Finding the strain along [11-20] under uniaxial stress that gives La2SnPbO6 (R-3) the wanted minimum direct gap

For La2SnPbO6 (R-3) we search for the strain along [11-20] under uniaxial stress that gives a minimum direct gap of 2.918 eV within 0.005 eV. Each run is a PBE calculation in CP2K. Only -1.2, 0, +1.2 and +2.4 % are available as settings for a run.

At 0 % the result is 2.954 eV. We are above the target and do not yet know which way to move. So the next run is at +2.4 %, which gives 2.874 eV. The linear estimate from the two latest results is about +1.1 %. At +1.2 %, the nearest available setting, the result is 2.921 eV. That meets the target of 2.918 eV within the tolerance, so no further runs are needed.